Biaxial strain in the (0001) plane needed for InAlSb2 (R3m) to reach a target maximum zone-centre phonon frequency without LO shift

For InAlSb2 (R3m), the biaxial strain in the (0001) plane was sought at which the maximum zone-centre phonon frequency without LO shift equalled 308.11 cm⁻¹ to within 0.50 cm⁻¹. All runs used PBEsol in VASP. Runs were possible only at -2, -1, 0, +1 and +2 %.

Run one was done at +2 % and gave 302.48 cm⁻¹. Since the first run was already at the limit of the range and gave too low a value, the remaining settings all lay in one direction. +1 % was selected next. Result: 304.76 cm⁻¹. A straight-line estimate through the last two results gave roughly -0.5 %. Rounded to the nearest available setting, 0 %, this yielded 307.10 cm⁻¹. The step had not gone far enough. Going on to -1 % gave 309.60 cm⁻¹. Although 308.11 cm⁻¹ fell between the results for -1 % and 0 %, neither was within the tolerance, and these two settings were adjacent. The closest run was 0 %, which gave 307.10 cm⁻¹. By linear interpolation, the target corresponded to about -0.4 %.

All runs from the steps above were collected in the table below, earliest first.

| strain (%) | max. phonon at Γ, no LO shift (cm⁻¹) |
|---|---|
| 2 | 302.48 |
| 1 | 304.76 |
| 0 | 307.10 |
| -1 | 309.60 |